**Solving for biaxial strain in the (0001) plane at a prescribed volume per atom of ZnO (wurtzite)**

We seek the biaxial strain in the (0001) plane that brings the volume per atom of ZnO (wurtzite) to 11.490 Å³, within 0.010 Å³, using rigid-ion Morse calculations in LAMMPS 22 Jul 2025. The admissible settings are -2.4, -1.6, -0.8 and 0 %, and no others.

First run, at 0 %: 11.629 Å³. The value is too high. Given that stretching a crystal usually gives it more volume, the appropriate next setting is −0.8 %. The run with −0.8 % gives 11.564 Å³.

Estimate (straight line, last two runs): −1.71 %. Available setting closest to it: −1.6 %, with 11.488 Å³. That meets the target of 11.490 Å³ within the tolerance, so no further run is needed.